This record addresses the following question: which of 10 crystals that contain tin has a volume per atom of 23.012 Å³, within 0.400 Å³? The volume per atom is calculated for one candidate at a time with PBE in GPAW.

The mean atomic mass, known for all candidates, is given in the table below.

```
candidate,structure,mean atomic mass (u)
CuAgSn2,P-6m2,102.2
SnPbAsP,R3m,108.0
Si3SnC,C2/m,43.0
Si2Ge5Sn5,Cm,84.4
Si4Ge3SnC2,Imm2,47.3
ZrTi3Ni4Sn4,P-43m,78.7
Cd3Pt3Sn2,Pmm2,145.0
Sn3Se2S,P-3m1,91.0
Si3Ge4Sn,R3m,61.7
Cu6SnSb,Pmm2,77.7
```

Among crystals that contain tin, a higher mean atomic mass has mostly gone with a larger volume per atom in earlier results, and the search uses this as a guide.

1. The first calculation, for Si2Ge5Sn5, yields 28.027 Å³.
2. To bring the result down, a crystal with a lower mean atomic mass is chosen, namely Si4Ge3SnC2 at 47.3 u, and it yields 17.784 Å³.
3. A straight line through the last two results puts the target at a mean atomic mass of about 66.2 u. Of the remaining candidates, Si3Ge4Sn comes nearest (61.7 u) and gives 23.904 Å³.

The search closes here without a result. According to the results collected and the rule used to guide the search, a crystal meeting the aim would have a mean atomic mass from 47.3 u to 61.7 u, and no untried candidate lies in this range. The closest approach, 23.904 Å³, belongs to Si3Ge4Sn.